At which pressure does the lattice parameter a of H3C4S3N (P2_1/c) reach 3.976 Å, within 0.020 Å? This was determined by HSE06+D3 calculations in VASP. The available settings are limited to 0, 0.5, 1 and 2 GPa.

The first run, at 2 GPa, gives 3.828 Å. The result up to this point is too low. Given that pressure usually shortens the lattice parameters, the setting 0.5 GPa is taken next, and it gives 4.117 Å. The last two runs, joined by a straight line, point to approximately 1.23 GPa. At 1 GPa, the closest available setting, the value is 3.986 Å. The run at 1 GPa, giving 3.986 Å, lies within the tolerance, which ends the search after three runs.